Sought is the biaxial strain in the (0001) plane that brings the mean nearest-neighbour distance of Al8Te4Se3S (P3m1) to 2.514 Å, to within 0.001 Å, as calculated with PBE+D3(BJ) in GPAW. Only the following settings are available: -3.6, -2.4, -1.2 and 0 %.

Starting at 0 %, the result is 2.533 Å. Next step: -2.4 %, chosen because the value is too high and stretching a crystal usually moves its atoms apart. This run gives 2.514 Å. That result is close enough to the target of 2.514 Å, and the search stops after two runs.